Finding the strain along [010] under uniaxial stress that gives Al2In2As3P (Cm) a chosen volume per atom

The question here is at which strain along [010] under uniaxial stress the volume per atom of Al2In2As3P (Cm) reaches 24.593 Å³, within 0.010 Å³. We answer it with PET-OMAD-S calculations in UPET. The available settings are limited to -2.4, -1.6, -0.8 and 0 %.

We start at 0 % and get 24.677 Å³. Our current value is too high, and stretching a crystal usually gives it more volume. The search therefore moves to −0.8 %, which gives 24.590 Å³. That is within the tolerance, so the search ends here.